## Screening crystals of two elements by minimum direct gap

Which of 10 crystals of two elements reaches a minimum direct gap of 1.70 eV, within 0.10 eV? We answer by computing candidates in turn with RPBE in Quantum ESPRESSO 7.5. Previous calculations provide the mean nearest-neighbour distance for all candidates. The table below collects them.

| candidate | structure | mean nearest-neighbour distance (Å) |
|---|---|---|
| AlSb | zinc blende | 2.71 |
| SiC | zinc blende | 1.90 |
| AlN | wurtzite | 1.91 |
| GaN | wurtzite | 1.98 |
| ZnSe | wurtzite | 2.51 |
| ZnO | P4_2/mnm | 2.00 |
| MgS | rock salt | 2.64 |
| Bi2O3 | P-3m1 | 2.42 |
| La2O3 | P-3m1 | 2.46 |
| Si3N4 | P6_3/m | 1.75 |

Previous results on crystals of two elements indicate that the minimum direct gap is mostly smaller where the mean nearest-neighbour distance is larger. The search relies on this trend. We compute Si3N4 first and obtain 4.51 eV. The value lies above the target, so we move to a larger mean nearest-neighbour distance. Bi2O3 has 2.42 Å and gives 1.69 eV. The target, 1.70 eV, is thus met by this crystal. In total the search took two runs.